The question here is what strain along [100] under uniaxial stress brings the transverse strain of Cs4LiV2AgO8 (Cm) to 1.069 %, to within 0.100 %. Calculations with PBEsol in VASP answer it. The settings we could run are -3, -1.5, +1.5 and +3 %. Nothing in between was computed.

Starting at +1.5 % gives −0.471 %.

The value so far is too low. Since a crystal that is stretched in one direction usually shrinks across it, the next run goes to −1.5 %, which gives 0.503 %.

The last two runs, joined by a straight line, hit the target at roughly −3.2 %. −3 % is the nearest setting I can use, and it gives 1.039 %.

With 1.039 % at −3 %, the target is met. The search took three runs in all.